# Target density in crystals that contain phosphorus

We search 12 crystals that contain phosphorus for a density of 5.4 g/cm³, within 0.1 g/cm³. One candidate is calculated at a time, with GFN1-xTB in tblite 0.8.0.

The table lists the mean atomic mass of each candidate. These values are already known.

```
candidate           mean atomic mass (u)
Al3Ga3As2P4 (Pmm2)                  47.0
AlGa3SbAs2P (Cm)                    67.3
Al4GaP5 (I-4)                       33.3
AlGaIn6P8 (Pm)                      64.6
Al2In4SbP5 (Cm)                     65.8
In6SbAsP4 (C2)                      84.1
Al2InAs2P (P3m1)                    58.3
Al8SbP7 (R3m)                       34.7
Al3AsP2 (P3m1)                      36.3
AlGa2InAsP3 (Imm2)                  56.1
In4As3P (R3m)                       89.4
GaB3P4 (P-43m)                      28.3
```

Among crystals that contain phosphorus, a higher mean atomic mass mostly goes with a higher density. Earlier results show this, and the search uses it.

The search begins with Al2InAs2P, which gives 4.2 g/cm³. The result is below the target. Next is In6SbAsP4, whose mean atomic mass is higher, at 84.1 u. It gives 5.0 g/cm³. This is too low. So a crystal with a higher mean atomic mass is next: In4As3P, with 89.4 u. It gives 5.4 g/cm³. This is the one that was looked for. The search stops after three runs.